Searching crystals that contain magnesium for a chosen basal-plane lattice thermal conductivity at 300 K

Among 11 crystals that contain magnesium, we search for one whose basal-plane lattice thermal conductivity at 300 K equals 4.4 W/(m K) to within 1.0 W/(m K). Each candidate is calculated in turn with r2SCAN in VASP 6.6.1. The known mean atomic mass of each candidate is shown below.

| candidate | mean atomic mass (u) |
|---|---|
| Mg4ZnO5 (I4/mmm) | 24.3 |
| Ca2MgSe3 (P-3m1) | 56.9 |
| Mg2ZnCdO4 (R-3m) | 36.3 |
| MgZn3O4 (P-4m2) | 35.6 |
| MgO (P4_2/mnm) | 20.2 |
| MgHgS2 (I-42d) | 72.3 |
| Mg3BN3 (P4/mmm) | 18.0 |
| MgSe (P4_2/mnm) | 51.6 |
| MgTe (NiAs type) | 76.0 |
| SrMg2AsP (P3m1) | 48.4 |
| MgZn2S3 (R3m) | 41.9 |

Earlier results for crystals that contain magnesium show that those with a higher mean atomic mass mostly have a lower basal-plane lattice thermal conductivity at 300 K. This trend guides the choice among the candidates. Starting with MgZn2S3, we obtain a basal-plane lattice thermal conductivity at 300 K of 16.4 W/(m K). As the value is too high, the next candidate should have a higher mean atomic mass. For MgSe, with 51.6 u, the calculation gives 9.2 W/(m K). From a linear estimate based on the last two results, the target should lie at a mean atomic mass near 58.1 u. The nearest remaining candidate, Ca2MgSe3 at 56.9 u, gives 5.1 W/(m K). The search thus ends with this crystal, which matches the target of 4.4 W/(m K) within the tolerance. In total it took three runs.